For Ga5Sb3As2 (R3m), I searched for the biaxial strain in the (0001) plane that gives a mean nearest-neighbour distance of 2.5725 Å within 0.0004 Å, using calculations with CHGNet 0.3.0 in the chgnet package. I could only run the calculations at -0.75, 0, +0.75 and +1.5 %.

The first calculation was at +1.5 %, and the result was 2.5745 Å. The value so far was too high. Since stretching a crystal usually moves its atoms apart, I moved to 0 %, which gave 2.5710 Å.

From a linear estimate based on the last two runs, the target should be at about +0.64 %. I ran the closest available setting, +0.75 %, and got 2.5724 Å. Because this result is within the tolerance of the target, I did not need any further runs.